Finding a wanted elastic constant C11 within crystals of space group P4/mmm that contain tin

Which of 9 crystals of space group P4/mmm that contain tin has an elastic constant C11 of 58.0 GPa, within 10.0 GPa? To answer this, SevenNet-0 calculations in SevenNet 0.13.0 were run for one candidate at a time. The mean nearest-neighbour distance of each candidate was known from earlier calculations and is listed below.

| candidate | mean nearest-neighbour distance (Å) |
|---|---|
| Mg6GaSn | 3.0778 |
| Ca2TaSnO6 | 2.1897 |
| CeLuSn6 | 3.2711 |
| SrHf2SnO6 | 2.2407 |
| KLaSn2O6 | 2.2080 |
| TiSnSO2 | 2.2224 |
| Ba3TaSn2O9 | 2.2429 |
| Cs2SnPbF6 | 2.6076 |
| SnPb3S4 | 2.9624 |

The choice of candidates followed a trend seen in earlier results for crystals of space group P4/mmm that contain tin: where the mean nearest-neighbour distance was larger, the elastic constant C11 was mostly lower. The first candidate was SrHf2SnO6, with a calculated elastic constant C11 of 327.3 GPa. Above target, so the search moved to a larger mean nearest-neighbour distance: Mg6GaSn (3.0778 Å) gave 54.4 GPa. The match was found here, after two runs.